**Matching a desired substitution energy within a set of zinc-doped crystals that contain oxygen**

Which of 12 zinc-doped crystals that contain oxygen has a substitution energy of 1.02 eV, within 0.20 eV? We answer this by calculating candidates one by one with MACE-MPA-0 in MACE.

For each candidate the change in volume per atom is already known from earlier calculations. These values are collected below.

| candidate | crystal structure | defect | change in volume (%) |
|---|---|---|---|
| ScGaCu2O4 | P-3m1 | Zn-doped, cell of 32 atoms | 0.90 |
| AlGa3O6 | R3 | Zn-doped, cell of 40 atoms | 0.78 |
| LiNbO3 | R3c | Zn-doped, cell of 40 atoms | -0.11 |
| In2Si2O7 | Fd-3m | Zn-doped, cell of 44 atoms | -0.73 |
| Li2Al3AgO6 | C2/m | Zn-doped, cell of 36 atoms | 2.79 |
| LiAl4Cu3O8 | C2 | Zn-doped, cell of 32 atoms | 1.01 |
| AlGa2InO6 | R3 | Zn-doped, cell of 40 atoms | -0.96 |
| GaInO3 | R-3 | Zn-doped, cell of 40 atoms | 0.67 |
| Al3GaO6 | Cm | Zn-doped, cell of 30 atoms | 2.35 |
| AlCuO2 | P6_3/mmc | Zn-doped, cell of 32 atoms | 0.61 |
| Al2SiO5 | Pnnm | Zn-doped, cell of 32 atoms | 2.42 |
| MgGa2O4 | Imma | Zn-doped, cell of 28 atoms | 0.74 |

Earlier results for zinc-doped crystals that contain oxygen show that those with a larger change in volume per atom mostly have a higher substitution energy. This guides the choice of the next candidate.

A first calculation for Zn-doped LiAl4Cu3O8 yields a substitution energy of 3.60 eV.

This is too high, so we turn to a crystal with a smaller change in volume per atom: Zn-doped LiNbO3, with -0.11 %. It gives 10.06 eV.

The result for Zn-doped LiNbO3 moved away from the target, against the rule of thumb, so the change in volume per atom is evidently not all that matters. Being above the target, this points to a smaller change in volume per atom, so we try Zn-doped AlGa2InO6 at -0.96 %. It yields 1.12 eV.

That settles the search: this crystal is the one that was looked for.